### Adjusting biaxial strain in the (0001) plane to obtain a given density for LuGa2InO6 (R3)

Using VASP 6.6.1 with PBEsol, I determine at which biaxial strain in the (0001) plane the density of LuGa2InO6 (R3) is 7.59 g/cm³, to within 0.01 g/cm³. My calculations are restricted to the settings -1.6, -0.8, 0, +0.8 and +1.6 %, so I cannot evaluate any value in between.

The first run, at 0 %, gives 7.72 g/cm³.
The result so far is too high. Since stretching a crystal usually lowers its density, I move to +1.6 %, which gives 7.59 g/cm³.
This is within the tolerance, so I stop here.